**Selecting a crystal with a set band gap from crystals of space group Cm**

Among 10 crystals of space group Cm, the workflow seeks one with a band gap within 0.070 eV of 1.751 eV, calculating the band gap with HSE06+D3(BJ) in VASP for one candidate at a time. The structures were relaxed beforehand with r2SCAN.

The following table gives the mean atomic mass of every candidate, known in advance.

| candidate | mean atomic mass (u) |
|---|---|
| Mg5Zn3Se4S4 | 47.61 |
| Ga2InAsP2 | 65.19 |
| In6Sb2As2PN | 93.94 |
| Ga5InSb5As | 95.60 |
| ZnCdO2 | 52.45 |
| In4As3P | 89.38 |
| Ga2InSb2As | 95.45 |
| SiGeSn | 73.14 |
| Ga2InAsN2 | 59.53 |
| Zn3Cd5Se4S4 | 75.14 |

Earlier results for crystals of space group Cm indicate that those with a higher mean atomic mass mostly have a smaller band gap, and the search uses this.

Starting with In4As3P, the result is 0.630 eV. Since the value is too low, the next candidate is Ga2InAsP2, whose mean atomic mass is lower (65.19 u). Result: 1.703 eV. The search stops here, since this crystal matches 1.751 eV.